The question is at which biaxial strain in the (100) plane the strain normal to the plane of CaFeSi2O6 (C2/c) comes to 1.469 %, within 0.100 %. It was answered by calculations with PBEsol using Quantum ESPRESSO. Runs are restricted to the settings -2, -1, +1 and +2 %.

The calculation at +2 %, the first of the series, gave −1.446 %. Because a crystal that is stretched in a plane usually gets thinner across it, a value that is too low indicates on which side the next setting should lie. Accordingly, +1 % was tried, with a result of −0.732 %. By a linear estimate, the target is reached at about −2.1 %. The run at the nearest setting, −2 %, yielded 1.495 %. This result is within the tolerance, so the search was concluded.